**Setting the strain normal to the plane of RuSn2 (I4/mcm) through the choice of biaxial strain in the (100) plane**

We look for the biaxial strain in the (100) plane that brings the strain normal to the plane of RuSn2 (I4/mcm) to −1.06 %, to within 0.10 %, with HSE06 calculations run in the unnamed plane-wave code. Runs can be done only at -1.6, -0.8, +0.8 and +1.6 %.

A first calculation at −1.6 % yields 1.20 %.
The current result is too high. Because a crystal that is stretched in a plane usually gets thinner across it, the step goes to +0.8 %. It gives −0.56 %.
A straight line through the last two results points to roughly +1.48 %. We take +1.6 %, the nearest setting available, and get −1.10 %.
That meets the target −1.06 % within the tolerance. Search complete after three runs.